This search asks which of 11 crystals that contain hafnium reaches a minimum direct gap of 0.7 eV, with a tolerance of 0.1 eV. The calculations use PBE in GPAW and treat the candidates one by one. We can draw on earlier calculations here, since they give the mean nearest-neighbour distance of every candidate. The table that follows summarizes them.

| candidate | mean nearest-neighbour distance (Å) |
|---|---|
| HfTiSi2O8 (I-4m2) | 1.72 |
| Mg2HfTiO6 (P4/mmm) | 2.09 |
| ZrHfO4 (I4_1/a) | 2.07 |
| Hf5SiN8 (R-3m) | 2.05 |
| ZrHf2Pb3O9 (Cmm2) | 2.15 |
| HfSiN2O (Cm) | 1.79 |
| HfNiSn (half-Heusler) | 2.65 |
| Hf2SeSCl4 (P4/mmm) | 2.50 |
| ZrHfO4 (P2_1/c) | 2.11 |
| CaHfTiPbO6 (I-4) | 2.11 |
| ZrHfSe4 (P2_1/m) | 2.71 |

To choose among the candidates, we rely on earlier results for crystals that contain hafnium. In those, a larger mean nearest-neighbour distance has mostly been accompanied by a smaller minimum direct gap.

1. Our first choice is Hf2SeSCl4. Its minimum direct gap turns out to be 0.9 eV.
2. To bring the value down toward the target, we pick a crystal with a larger mean nearest-neighbour distance, namely HfNiSn with 2.65 Å. It yields 1.1 eV.
3. Contrary to the rule, HfNiSn takes us further from the target. Clearly the mean nearest-neighbour distance alone does not decide the outcome, so we carry on. Since the result is too high, the next candidate should have a larger mean nearest-neighbour distance. ZrHfSe4, at 2.71 Å, gives 0.7 eV.

That is close enough to 0.7 eV, which makes this crystal the one we wanted. We needed three runs to find it.